The share of In replaced by Ga is sought at which the lattice parameter c of In4Te2SeS (Cm) reaches 6.83 Å, within 0.02 Å. This is answered by calculations with MACE-MPA-0+D3(BJ) in MACE. No settings other than 0, 25, 50, 75 and 100 % can be used for the runs.

A first run at 25 % gives 7.05 Å.

Too high a value is obtained. One run does not show the direction. A second run is therefore made at 50 %, with 6.92 Å.

The target is placed at about 67 % by a straight line through the last two runs. The run at 75 %, the nearest setting, gives 6.83 Å.

The tolerance is met, so no further runs are needed.